Calculations with SevenNet-l3i5 in SevenNet 0.13.0 determine at which biaxial strain in the (010) plane the mean nearest-neighbour distance of CdSnO3 (C2/m) reaches 2.0646 Å, to within 0.0010 Å. No setting other than -1, 0, +1 and +2 % can be run.

The search starts at 0 %, which gives 2.0709 Å.

The current value is too high, and stretching a crystal usually moves its atoms apart. This points to -1 % as the next setting. It gives 2.0642 Å.

The value falls within the tolerance, and no further runs are needed.

By interpolation, the setting for exactly 2.0646 Å is about -0.94 %.